The goal is to find which of 8 crystals of space group Pm has a volume per atom of 12.1 Å³, within 0.4 Å³. The volume per atom is calculated with PW91 in VASP, one candidate at a time. The mean atomic mass is already known for every candidate. It is listed in the table below.

```json
[
  {"candidate": "SiGe2", "mean atomic mass (u)": 57.78},
  {"candidate": "TaNbO5", "mean atomic mass (u)": 50.55},
  {"candidate": "HfTi3Si2Ge2", "mean atomic mass (u)": 65.44},
  {"candidate": "AlGa3SbAs2P", "mean atomic mass (u)": 67.34},
  {"candidate": "TaSbO5", "mean atomic mass (u)": 54.67},
  {"candidate": "ScAlGa2N4", "mean atomic mass (u)": 33.43},
  {"candidate": "Zr3CoRuWSi3", "mean atomic mass (u)": 77.97},
  {"candidate": "YAlGa2N4", "mean atomic mass (u)": 38.92}
]
```

The choice of candidate follows earlier results. For crystals of space group Pm, the mean atomic mass and the volume per atom mostly rise together. I started with Zr3CoRuWSi3. The calculation gives 16.0 Å³. Since the value is too high, the search moves to a lower mean atomic mass. The next candidate is HfTi3Si2Ge2, with 65.44 u. It gives 16.3 Å³. Against the rule of thumb, HfTi3Si2Ge2 moved the result away from the target. This shows that the mean atomic mass is not all that counts. The search is not finished yet. Since the value is too high, the search moves to a lower mean atomic mass. The next candidate is TaNbO5, with 50.55 u. It gives 14.3 Å³. A linear estimate from the last two results gives a mean atomic mass of about 34.17 u. The closest remaining candidate is ScAlGa2N4, at 33.43 u. Its result is 12.2 Å³. The result lies within the tolerance. This crystal is the answer, found after four runs.